# Finding the pressure that gives YAgO2 (P6_3/mmc) a chosen lattice parameter a

For YAgO2 (P6_3/mmc), we search for the pressure that gives a lattice parameter a of 3.49 Å, within 0.01 Å, using PBEsol as implemented in the unnamed plane-wave code. We compute this quantity only at 0, 4, 8, 12 and 16 GPa.

The first run, at 8 GPa, gives 3.40 Å. With the current value too low, we turn to 4 GPa, because pressure usually shortens the lattice parameters. This run yields 3.44 Å. The straight line through the two most recent points crosses the target at roughly -1.0 GPa. Running at 0 GPa, as close as the settings allow, gives 3.49 Å. This run satisfies the tolerance and completes the search.